Using the unnamed code and PBE+D3(BJ), we search for the biaxial strain in the plane normal to [001] at which BN (P6_3/mmc) reaches a pressure of -15 GPa within 1 GPa. Calculations are available only at the following settings: +0.6, +1.2, +2.4 and +3 %.

To start, we try +0.6 %, which gives -4 GPa. The value so far is too high. Because stretching a crystal lowers the pressure in it, the next setting should lie on the side this indicates, so we try +2.4 %. It gives -15 GPa. This is within the tolerance, so the search ends.